**Searching crystals of space group R3m that contain sulfur for a target volume per atom**

The search covers 11 crystals of space group R3m that contain sulfur, looking for a volume per atom of 19.03 Å³ with a tolerance of 0.40 Å³. Each candidate is calculated separately with r2SCAN+D3(BJ) in the unnamed plane-wave code.

The search can draw on the mean atomic mass, which is known for every candidate:

| candidate | mean atomic mass (u) |
|---|---|
| ZnHgSeS | 94.3 |
| Zn5Te2Se2S | 77.2 |
| NbS2 | 52.3 |
| Zn2Hg2TeSe2S | 106.2 |
| TiS2 | 37.3 |
| Cd5Te2Se2S | 100.7 |
| Hg5Te2Se2S | 144.8 |
| SnTeS | 92.8 |
| InS | 73.4 |
| ZnS | 48.7 |
| InBiS3 | 84.0 |

Earlier results show a trend among crystals of space group R3m that contain sulfur: the mean atomic mass and the volume per atom mostly rise together, so a higher mean atomic mass points to a larger volume per atom. The candidates are chosen accordingly.

First, InS is calculated, giving a volume per atom of 26.40 Å³. The next candidate, TiS2, has a lower mean atomic mass of 37.3 u, chosen because the last result was too high. Its result is 19.15 Å³. The search therefore ends here, with this crystal as the one sought.